We search among 11 crystals of three elements for a crystal with a longitudinal speed of sound of 3.00 km/s, within 0.10 km/s. We calculate the longitudinal speed of sound for one candidate at a time with CHGNet 0.3.0 in the chgnet package.

The following table collects the volume per atom of each candidate as obtained in earlier calculations.

| candidate | volume per atom (Å³) |
|---|---|
| CdCO3 (R-3c) | 12.095 |
| HfV3O8 (C2/m) | 10.866 |
| HfVO4 (Pmn2_1) | 13.020 |
| WSiO4 (P-42_1m) | 10.100 |
| ZnSnN2 (P3m1) | 14.081 |
| NdRh3B (Pm-3m) | 15.510 |
| MnNi2O3 (P-3m1) | 10.066 |
| Sr3BiP (Pm-3m) | 38.307 |
| MoTe2O9 (P4/mmm) | 14.190 |
| HfSO (P2_13) | 15.449 |
| HfSnO4 (Cmmm) | 12.678 |

The choice of candidates follows a trend seen in earlier results for crystals of three elements. In these, a larger volume per atom usually comes with a lower longitudinal speed of sound. We start with CdCO3 and obtain a longitudinal speed of sound of 4.82 km/s. The result lies above the target, which points to NdRh3B with its larger volume per atom of 15.510 Å³. It yields 4.34 km/s. The value exceeds the target. We therefore choose Sr3BiP, whose volume per atom is larger at 38.307 Å³, and obtain 2.97 km/s. This crystal fulfils the criterion, which concludes the search.